A target band gap among crystals that contain gallium

The aim is to find, among 9 crystals that contain gallium, one whose band gap comes to 0.978 eV, within 0.200 eV. I ran LAK in VASP 6.6.1 for one candidate at a time. Before these calculations, the crystal structures were relaxed with PBEsol.

For all candidates the mean atomic mass was known beforehand, as listed here.

\begin{tabular}{lr}
\hline
candidate & mean atomic mass (u) \\
\hline
AlGa6InN8 (Cm) & 42 \\
AlGaAu (R-3m) & 98 \\
GaIn2As3 (I-4m2) & 87 \\
ScGaO3 (R3) & 33 \\
Al2Ga4SbAs5 (Pm) & 69 \\
Ga2InBiO6 (P-3m1) & 56 \\
AlGaO3 (R3) & 29 \\
YGaN2 (P3m1) & 47 \\
Sc2Al2GaSb5 (Cc) & 82 \\
\hline
\end{tabular}

The choice of candidates follows earlier results for crystals that contain gallium: there, those whose mean atomic mass is higher mostly have a band gap that is smaller. For the first candidate, Ga2InBiO6, I obtained 1.567 eV. The value lies above the target, so I went on to Al2Ga4SbAs5, whose mean atomic mass is higher (69 u). It gave 1.011 eV. That matches the target of 0.978 eV within the tolerance, which makes this crystal the one sought. The search took two runs.